The search asks which of 9 crystals that contain tungsten has a minimum direct gap of 1.513 eV, within 0.050 eV. The minimum direct gap is calculated with PBE in CP2K, one candidate at a time. The geometries come from an earlier relaxation with rev-vdW-DF2 and were kept as they were for the present calculations. For every candidate, the mean atomic mass is known in advance and is listed in the following table.

\begin{tabular}{lrr}
\hline
candidate & structure & mean atomic mass (u) \\
\hline
WMo3Se8 & P-6m2 & 92.0 \\
WMoO6 & Pm & 47.0 \\
WMoS4 & P-6m2 & 68.0 \\
WMoO4 & P-6m2 & 57.3 \\
W2Te3Se & Imm2 & 138.2 \\
WMoO6 & Pmc2\_1 & 47.0 \\
WMoSe4 & P-6m2 & 99.3 \\
WMo3S8 & P-6m2 & 60.7 \\
WMo2Te6 & P3m1 & 126.8 \\
\hline
\end{tabular}

Earlier results for crystals that contain tungsten show that those with a higher mean atomic mass mostly have a smaller minimum direct gap, and this guided the choice of candidates.

The search begins with WMoO6 (Pmc2_1), and the calculation gives 2.334 eV.

The result is too high. A crystal with a higher mean atomic mass is chosen next, namely WMoSe4, with 99.3 u, and the calculation gives 1.291 eV.

According to a linear estimate based on the last two results, a mean atomic mass of about 88.2 u should meet the target. Of the remaining candidates, WMo3Se8 lies closest at 92.0 u, and the calculation returns 1.296 eV.

Since the value lies below the target, the search moves to a lower mean atomic mass and takes WMoS4 (68.0 u), which yields 1.509 eV.

With this the search ended, since this crystal meets the target of 1.513 eV, after four runs in total.